This section reports on a search among 14 crystals of two elements for one with a maximum zone-centre phonon frequency without LO shift of 416.3 cm⁻¹, with a tolerance of 20.0 cm⁻¹. Each candidate is calculated in turn with PET-OMAD-S in UPET 0.3.1.

The table below records the volume per atom of the candidates, taken from earlier calculations.

```
candidate          volume per atom (Å³)
Ag2Mo3 (C2/m)                    15.652
Cu3Se2 (P4mm)                    16.099
ScZn (CsCl type)                 17.967
BAs (wurtzite)                   13.653
Al4Cu (I4/mmm)                   14.901
AuPt7 (Fm-3m)                    15.223
Nb3Os (Pm-3n)                    16.754
LiAu2 (CdI2 type)                15.685
Li13Ge5 (P-3m1)                  14.632
MgZr (CsCl type)                 21.111
SrTe (rock salt)                 36.056
SnO2 (Pa-3)                      11.121
YZn (CsCl type)                  21.827
V2Al (I4/mmm)                    13.856
```

For crystals of two elements, a larger volume per atom has mostly been accompanied by a lower maximum zone-centre phonon frequency without LO shift in earlier results. This relation is used to direct the search.

The first candidate is Nb3Os, whose maximum zone-centre phonon frequency without LO shift comes out as 288.0 cm⁻¹.

The result lies below the target. Accordingly, SnO2 was selected, whose volume per atom of 11.121 Å³ is smaller. Its calculation yielded 625.5 cm⁻¹.

A straight line through the last two results places the target at a volume per atom of about 14.613 Å³. Of the remaining candidates, Li13Ge5 comes nearest, at 14.632 Å³, and it gave 414.7 cm⁻¹.

This crystal meets the requirement, and the search is accordingly closed.